**Controlling the electron affinity of ThSiO4 (I4_1/amd) with the thickness of a film with (110) faces**

The question is at which thickness of a film with (110) faces the electron affinity of ThSiO4 (I4_1/amd) reaches 2.898 eV, within 0.010 eV. I answered it with PBEsol calculations in the unnamed code. Only 5, 7.6, 10.1 and 12.6 Å are available as settings for the runs.

The first run, at 12.6 Å, gives 2.781 eV. The opening run was at the limit of the settings and gave too low a value. All other settings are therefore on the same side, and 7.6 Å came next. It returned 2.900 eV. With this result inside the tolerance, the search is complete after two runs.